Among 11 crystals that contain iodine, a crystal is sought whose electronic permittivity lies within 0.100 of 3.984. The electronic permittivity is obtained candidate by candidate from PBEsol calculations in the unnamed code.

The candidates and their band gaps, as known from earlier calculations, are summarised below.

```json
[
  {"candidate": "RbIO3", "structure": "R3m", "band gap (eV)": 2.462},
  {"candidate": "CsK3I2Cl2", "structure": "I4/mmm", "band gap (eV)": 4.241},
  {"candidate": "Cs2ZrI6", "structure": "Fm-3m", "band gap (eV)": 1.655},
  {"candidate": "CaI2", "structure": "Pnnm", "band gap (eV)": 3.339},
  {"candidate": "Rb2IBrO6", "structure": "R3m", "band gap (eV)": 3.153},
  {"candidate": "Tl2ICl", "structure": "Amm2", "band gap (eV)": 1.443},
  {"candidate": "Bi4IBr3O4", "structure": "Pm", "band gap (eV)": 2.193},
  {"candidate": "CsBaI3", "structure": "cubic perovskite", "band gap (eV)": 3.509},
  {"candidate": "CsSrI3", "structure": "cubic perovskite", "band gap (eV)": 3.597},
  {"candidate": "Na2IF", "structure": "R-3m", "band gap (eV)": 1.750},
  {"candidate": "Cs2Ag4IBrCl4", "structure": "Pm", "band gap (eV)": 2.084}
]
```

Within crystals that contain iodine, earlier results suggest that the electronic permittivity is mostly lower where the band gap is larger. The candidates are chosen with this in mind.

The search started from CsSrI3, for which the calculated electronic permittivity is 3.277.

As the value is too low, the search moved to a smaller band gap, taking Rb2IBrO6 (3.153 eV). The outcome was 3.322.

Because the result is too low, a candidate with a smaller band gap followed, namely RbIO3 with 2.462 eV. The calculated value is 3.921.

This crystal meets the requirement, and the search is accordingly closed.